The aim here is to find the strain along [0001] under uniaxial stress for which Hg3Te2Se (P3m1) has a mean nearest-neighbour distance of 2.7296 Å, to within 0.0006 Å. Calculations were carried out with GPAW at the PBEsol level. Runs are available at -3.6, -2.4, -1.2 and 0 % and at no other settings.

At -3.6 %, the calculated value is 2.7272 Å. Given that stretching a crystal usually moves its atoms apart, and that the value found so far is too low, the search continues at -1.2 %. The result there is 2.7345 Å. The last two values, joined by a straight line, point to about -2.8 %. Since -2.4 % is the closest available setting, it was used next and gives 2.7300 Å. As this falls within the tolerance, the search stops, having taken three runs in total.